Finding the pressure that gives In4SiO8 (C2/m) a set density

Task: find the pressure at which the density of In4SiO8 (C2/m) reaches 6.628 g/cm³ within 0.040 g/cm³, using WC calculations in SIESTA. Runs can be made at 0, 4, 8, 12 and 16 GPa only.

First, at 0 GPa, the result is 6.070 g/cm³.

The value is too low. Since pressure raises the density, the next setting is 8 GPa, which gives 6.600 g/cm³. This is within the tolerance of the target, so the search ends.